The thickness of a film with (010) faces giving a surface energy of 3.233 J/m² ± 0.002 J/m² for Ta2NbCN2 (Amm2) is sought. Runs are made with PET-OMAD-S in UPET. Runs are possible only at the following settings: 4.6, 9.1, 13.7 and 18.2 Å.

At 18.2 Å, 3.241 J/m² is obtained. The first run was made at an end of the available range and gave a value that was too high, so only settings on one side remain. 13.7 Å was run next and gave 3.233 J/m². This is within the tolerance, and the search ends.